A screen of crystals that contain selenium for a chosen effective hole mass

Which of 12 crystals that contain selenium has an effective hole mass of 0.349 mₑ, within 0.030 mₑ? The effective hole mass is calculated for one candidate at a time with TPSS in VASP. The crystal structures used here were relaxed beforehand with PBE+D3(BJ).

Earlier calculations provide the minimum direct gap for every candidate, as shown in the following table.

| candidate | structure | minimum direct gap (eV) |
|---|---|---|
| W3MoSe8 | Imm2 | 1.213 |
| WMoSe2S2 | Cm | 1.397 |
| MoSeS | P6_3mc | 1.603 |
| In4Se3S | P3m1 | 0.536 |
| WSeS | P6_3mc | 1.735 |
| BiSbTeSe2 | R3m | 0.413 |
| Ga3InSe2S2 | P3m1 | 1.091 |
| BiSbTeSe2 | R-3m | 0.382 |
| Al4Se3S | P3m1 | 2.562 |
| BiSb3Te2Se4 | Pm | 0.319 |
| MoSe2 | R3m | 1.548 |
| GaInSe2 | R3m | 0.481 |

For crystals that contain selenium, earlier results indicate that the effective hole mass is mostly larger where the minimum direct gap is larger. The search uses this to decide which candidate to try.

The first calculation is for BiSbTeSe2 (R3m). Its effective hole mass comes out as 0.133 mₑ. To bring the value up, the next candidate should have a larger minimum direct gap. The choice is Ga3InSe2S2, at 1.091 eV, which gives 0.303 mₑ. By a straight line through the two latest results, the target lies near a minimum direct gap of 1.274 eV. So next is W3MoSe8, at 1.213 eV: 0.853 mₑ. With the results at hand and the rule that steered the search, a suitable crystal would have a minimum direct gap somewhere between 1.091 eV and 1.213 eV. Among the candidates not yet tried, none lies in that range, and the search is closed after three runs. For reference, the closest value found was 0.303 mₑ, obtained for Ga3InSe2S2.